Target: a lattice parameter a of 7.458 Å for BiSbTe3 (P2/m), within 0.003 Å, set by pressure. Runs use r2SCAN+D3(BJ) in the unnamed code. The choice of setting is restricted to 0, 0.5, 1 and 1.5 GPa.

A first run at 0 GPa yields 7.522 Å. The current value is too high. It is known that pressure usually shortens the lattice parameters, so the search moves to 1 GPa and obtains 7.476 Å.

A linear estimate from the last two runs puts the target near 1.39 GPa. The closest setting available is 1.5 GPa, which gives 7.457 Å. The target 7.458 Å is met within the tolerance, which ends the search after three runs.

Below, the same runs appear in the order in which they were carried out.

| pressure (GPa) | a (Å) |
|---|---|
| 0 | 7.522 |
| 1 | 7.476 |
| 1.5 | 7.457 |